Here we ask which of 13 films with (110) faces that contain oxygen comes within 0.03 states/eV per atom of a density of states near the Fermi level of 0.43 states/eV per atom. Calculations with PBEsol in VASP are run for one candidate after another.

The table below gives the mean nearest-neighbour distance for each candidate, taken from earlier calculations.

```
candidate,crystal structure,film,mean nearest-neighbour distance (Å)
CuAgO4(110),Imma,8.1 Å,1.8273
Cu2SeO(110),–,"8 Å, O at the surface",2.0288
CdO(110),rock salt,5.0 Å,2.2988
CuPtO2(110),Pmna,8.2 Å,1.9261
RhO2(110),rutile,9.5 Å,1.9341
Zn2NiO3(110),–,"9 Å, Ni at the surface",2.0143
ZnCuO2(110),Pmma,3.9 Å,1.9269
IrSnO4(110),I4_1md,6.9 Å,1.9668
NiO(110),rock salt,4.4 Å,1.9527
NaLiO4(110),P2/m,7.6 Å,1.6220
Hf2TiC2O(110),I4/mmm,4.5 Å,2.1446
TaWO4(110),I4_1md,4.9 Å,1.9216
HfTi2N2O(110),I4mm,4.3 Å,2.0972
```

We can use what earlier results tell us about films with (110) faces that contain oxygen. In these, the ones with a larger mean nearest-neighbour distance mostly have a lower density of states near the Fermi level, and this steers the search. The first candidate is HfTi2N2O(110), and its density of states near the Fermi level comes out at 0.51 states/eV per atom. The value lies above the target, so we turn to Hf2TiC2O(110), whose mean nearest-neighbour distance of 2.1446 Å is larger. It comes out at 0.42 states/eV per atom. That makes this crystal the one we wanted, and the search is done.